Which of 14 films with (100) faces has an ionisation energy of 5.249 eV, within 0.100 eV? We calculate the ionisation energy with PBE in GPAW, one candidate at a time.

From earlier calculations, the candidates have the following mean nearest-neighbour distances:

| candidate | crystal structure | film | mean nearest-neighbour distance (Å) |
|---|---|---|---|
| Al5AsP4(100) | I-4 | 8.8 Å | 2.367 |
| NbSi2BiO8(100) | I-4m2 | 6.9 Å | 1.737 |
| ZrGeO4(100) | I-4m2 | 5.8 Å | 1.880 |
| AlGa2SbAs2(100) | Imm2 | 8.4 Å | 2.514 |
| TiBrCl(100) | P4/nmm | 4.6 Å | 2.573 |
| Sc2GeTe4(100) | I-4m2 | 8.9 Å | 2.812 |
| K2S3(100) | Cmc2_1 | 7.3 Å | 2.512 |
| TlBiSeS(100) | C2/m | 15.1 Å | 2.912 |
| PbSbBrO2(100) | I4mm | 5.9 Å | 2.359 |
| VAlO4(100) | I-4m2 | 7.4 Å | 1.756 |
| As2Te3(100) | C2/m | 7.0 Å | 2.737 |
| KNaSe(100) | Pnma | 8.1 Å | 2.976 |
| Cs2Se3(100) | Cmc2_1 | 8.1 Å | 2.873 |
| YTaO4(100) | I-4m2 | 4.0 Å | 1.968 |

Among films with (100) faces, earlier results show that a larger mean nearest-neighbour distance mostly goes with a lower ionisation energy. This guides the choice. We start with ZrGeO4(100). Its ionisation energy comes out as 6.370 eV. The result exceeds the target. We move to a larger mean nearest-neighbour distance and pick PbSbBrO2(100) (2.359 Å), which gives 5.235 eV. The result matches the target of 5.249 eV within the tolerance. This is the crystal the search looks for.